# Finding the strain along [100] under uniaxial stress that gives SiGeO4 (Cmmm) a wanted volume per atom

At which strain along [100] under uniaxial stress does the volume per atom of SiGeO4 (Cmmm) reach 8.38 Å³, within 0.01 Å³? We answer this with r2SCAN calculations in the unnamed code. The choice is limited to -2.4, -1.2, 0, +1.2 and +2.4 %, the only settings at which runs can be made.

Start with 0 %: the result is 8.53 Å³. The value is too high. Since stretching a crystal usually gives it more volume, the next setting to try is −1.2 %, which gives 8.45 Å³. A linear estimate from the last two runs points to about −2.2 %, so we run at −2.4 %, the closest setting, and get 8.38 Å³. This meets the target within the tolerance, and the search ends.